### Finding a crystal with a given shear modulus among crystals that contain tantalum

This section identifies which of 16 crystals that contain tantalum has a shear modulus of 195.4 GPa, within 5.0 GPa. We calculated candidates one by one with PET-MAD-S 1.6 in UPET.

The table below lists the volume per atom of each candidate from earlier calculations.

\begin{tabular}{lrr}
\hline
candidate & structure & volume per atom (Å³) \\
\hline
HfTaNb2N4 & P-6m2 & 10.84 \\
TaMoAs3 & C2/m & 18.50 \\
HfTa2NbC4 & I4/mmm & 11.39 \\
Ta2Nb3VN6 & P3m1 & 10.50 \\
TaV6 & I4/mmm & 14.23 \\
Ta5NbN6 & P-62m & 11.44 \\
TaWMoAs3 & Amm2 & 16.57 \\
TaW2Mo2C5 & P-6m2 & 10.69 \\
TiTaAl6 & C2/m & 15.61 \\
Ta2AlC & R-3m & 14.32 \\
TaVC & P3m1 & 12.37 \\
Ta4NbMoC6 & Cm & 11.03 \\
HfTaC2 & P-4m2 & 14.85 \\
TaVP2 & Pmm2 & 14.53 \\
TaNbCN & Imm2 & 11.21 \\
HfTaIr6 & Fm-3m & 15.07 \\
\hline
\end{tabular}

Earlier results for crystals that contain tantalum show that those with a larger volume per atom mostly have a lower shear modulus. We used this to guide the choice.

The first candidate is TaMoAs3. Its shear modulus is 72.1 GPa.

To raise the result, we chose TaVC, whose volume per atom is smaller (12.37 Å³). This gives 117.7 GPa.

The result falls short of the target. Ta2Nb3VN6, with its smaller volume per atom of 10.50 Å³, gives 218.1 GPa.

A linear estimate places the target near a volume per atom of 10.92 Å³. The closest remaining candidate is HfTaNb2N4, with 10.84 Å³, which gives 184.3 GPa.

The value is too low. The next candidate, TaW2Mo2C5, has a smaller volume per atom of 10.69 Å³ and gives 199.6 GPa.

The result lies within the tolerance. This crystal is the one sought for a target of 195.4 GPa, found after five runs.